## Screening crystals that contain silver for a target elastic constant C44

The target is an elastic constant C44 of 54.0 GPa ± 4.0 GPa. Among 12 crystals that contain silver, candidates are calculated one by one using PBEsol (Quantum ESPRESSO). For each candidate, the formation energy is available from earlier calculations and is given in the table below.

```
candidate	formation energy (eV/atom)
ScAgS2 (R-3m)	-1.22
Li2AlAg (F-43m)	-0.26
AlAgTe2 (I-42d)	-0.28
AgPN2 (I-42d)	-0.17
GaTlAg2O4 (P-3m1)	-0.80
TiInAg2 (Heusler)	-0.06
Li2AgPb (F-43m)	-0.29
CoAg (CsCl type)	0.57
Li2Ag2BrCl3 (R3m)	-1.10
AgMo3 (P4/mmm)	0.42
AgCl (rock salt)	-0.42
LiInAgPd (F-43m)	-0.41
```

Previous results for crystals that contain silver establish a tendency for the elastic constant C44 to be higher where the formation energy is higher. The search makes use of this.

The first calculation, for ScAgS2, yields 2.0 GPa. The result is too low. Next is a crystal with a higher formation energy: AgCl, with −0.42 eV/atom. It gives 4.6 GPa. The value falls short of the target. AgMo3, whose formation energy is higher at 0.42 eV/atom, is calculated next. It gives 102.6 GPa. A linear estimate in formation energy gives about 0.00 eV/atom. The best match left is TiInAg2 (−0.06 eV/atom), with 77.8 GPa. Assuming a straight line through the last two results, the target lies at a formation energy of about −0.52 eV/atom. LiInAgPd (−0.41 eV/atom) is closest and yields 57.2 GPa. This crystal meets the criterion. The search ends after five runs.